At which strain along [0001] under uniaxial stress does the minimum direct gap of BaTiO3 (R3m) reach 2.96 eV, within 0.01 eV? Calculations with PBE in Quantum ESPRESSO answer this. Runs could be performed at -1.6, -0.8, 0, +0.8 and +1.6 % and at no other settings.

Starting at 0 %, the value obtained is 3.09 eV. This is too high, and one run does not show which way to go, so a second run is made at +1.6 %. It gives 3.25 eV. On a straight line through the two latest results, the target falls at about -1.30 %, and the run at -1.6 %, the nearest available setting, gives 2.96 eV. That result is within the tolerance, and no further runs were needed.